This search goes through 13 crystals with the Heusler structure, calculating the elastic constant C44 of each in turn with r2SCAN in VASP, until one reaches 166 GPa within 3 GPa. From earlier calculations, each candidate has a known volume per atom:

\begin{tabular}{lr}
\hline
candidate & volume per atom (Å³) \\
\hline
MnCo2Si & 10.9 \\
HfRu2Sn & 16.4 \\
MgNi2Sn & 14.3 \\
ZrGaCo2 & 13.7 \\
FeCo2Pb & 14.0 \\
MgCdAg2 & 18.3 \\
FeNi2Sb & 13.3 \\
TiRu2Sn & 15.3 \\
AlFe2W & 12.3 \\
MnCo2Ge & 11.5 \\
TiAlNi2 & 12.5 \\
ZrCo2Sn & 15.3 \\
AlGaNi2 & 11.8 \\
\hline
\end{tabular}

Guiding the choice is a trend from earlier results for crystals with the Heusler structure: those with a larger volume per atom mostly have a lower elastic constant C44.

Starting with AlFe2W gives 144 GPa. That is too low, so a crystal with a smaller volume per atom is next: MnCo2Si, whose volume per atom is 10.9 Å³. It gives 166 GPa. MnCo2Si meets the target of 166 GPa with 166 GPa, after two runs.